## Search over biaxial strain in the (100) plane for a chosen phonon-limited electron mobility at 300 K normal to the strained plane of MgZnO2 (P-4m2)

At which biaxial strain in the (100) plane does the phonon-limited electron mobility at 300 K normal to the strained plane of MgZnO2 (P-4m2) come to 188.7 cm²/(V s), within 0.6 cm²/(V s)? This was answered with PBEsol calculations in Quantum ESPRESSO 7.5. The mobility also draws on other calculations: HSE06 bands from VASP, and GGA electron–phonon couplings from Quantum ESPRESSO. Runs were possible only at -2, -1, 0, +1 and +2 %.

The search started at 0 %, which gave 191.3 cm²/(V s).

Since the result was too high and the direction was not yet known, a run at -1 % was added. It returned 193.1 cm²/(V s).

A linear estimate from the last two runs put the target near +1.4 %. The run at +1 %, the closest setting available, gave 188.4 cm²/(V s).

This was close enough to 188.7 cm²/(V s) to end the search. In total it took three runs.